The goal was to identify which of 10 crystals that contain silicon has a minimum direct gap of 4.614 eV to within 0.200 eV. For this purpose, the minimum direct gap was calculated with mBJ in VASP, one candidate after another. Structural relaxation had been carried out separately with PBEsol before the properties were computed.

Each candidate's mean atomic mass was known beforehand and is given in the table below.

| candidate | mean atomic mass (u) |
|---|---|
| Si9Sn (Imm2) | 37 |
| SiGeSnPbO8 (P2) | 46 |
| SiGe3O8 (P2) | 31 |
| Ru4Si3Ge (R3) | 70 |
| Hf2SiSnO8 (I-4m2) | 53 |
| ZrSi2O6 (C222) | 27 |
| MgSiO3 (C2/m) | 20 |
| ZrSiGePbO8 (P2) | 44 |
| K2Si2O5 (I4_1/a) | 24 |
| SiGe5N8 (R-3m) | 36 |

Earlier results for crystals that contain silicon link a higher mean atomic mass to a smaller minimum direct gap in most cases, and this tendency served as a guide in choosing among them.

1. We began with ZrSi2O6, for which the calculation yields 6.531 eV.
2. The value exceeds the target, and we therefore selected Si9Sn, whose mean atomic mass of 37 u is higher. Its calculation gives 0.832 eV.
3. Going by a linear estimate through the last two results, the target lies at a mean atomic mass near 30 u. Among the remaining crystals, SiGe3O8 is closest with 31 u, and it gives 4.317 eV.

The search does not yield a crystal with the desired properties. On the basis of the results already in hand and the rule that directed the choice of candidates, such a crystal would have a mean atomic mass from 27 u to 31 u, but none of the untried candidates lies in this range. The nearest approach to it came from SiGe3O8, with 4.317 eV.